Which of 10 crystals that contain zirconium has a minimum direct gap of 3.344 eV, within 0.100 eV? We calculate the minimum direct gap with PBE+U in SIESTA, one candidate at a time. We use crystal structures that PBE relaxed beforehand.

The table below lists the mean atomic mass of each candidate, which is already known:

| candidate | mean atomic mass (u) |
|---|---|
| Zr3TiSe8 (Amm2) | 79 |
| Sr2ZrTiO6 (P4mm) | 41 |
| Sr2ZrTiO6 (P4/mmm) | 41 |
| ZrGeO3 (Amm2) | 42 |
| ZrTiPb2O6 (P4/mmm) | 65 |
| Zr2SiGeO8 (I-4) | 34 |
| ZrHfSi2O8 (I-4m2) | 38 |
| Zr3TiO8 (Amm2) | 37 |
| Zr2TiSnO8 (I-42m) | 40 |
| Zr3TiS8 (Amm2) | 48 |

Earlier results for crystals that contain zirconium show that those with a higher mean atomic mass mostly have a smaller minimum direct gap, and this guides the choice of the next candidate.

A first calculation for Sr2ZrTiO6 (P4mm) yields 2.664 eV. The value falls short, so the search moves to a lower mean atomic mass. Zr2SiGeO8, at 34 u, returns 4.014 eV. A linear estimate gives a mean atomic mass of about 37 u. Zr3TiO8 comes nearest among the remaining candidates, with 37 u, and its result is 3.286 eV. With this result, the search has found the crystal it needs.